The question here is at which biaxial strain in the (001) plane the band gap of FeS2 (Pnnm) reaches 0.870 eV, within 0.010 eV, and we answer it with PBE calculations in Quantum ESPRESSO. The settings open to us are -1, 0, +1 and +2 %, and no runs are possible in between.

A first run at -1 % comes out at 0.945 eV. The first run used the setting at the very end of the range, and its result came out too high. That leaves only the settings on one side of it, so the next run used +1 %, which gave 0.785 eV. Drawing a straight line through the last two results puts the target near -0.1 %, so we run at 0 %, the closest setting available, and get 0.868 eV. The result is within the tolerance, which completes the search after three runs.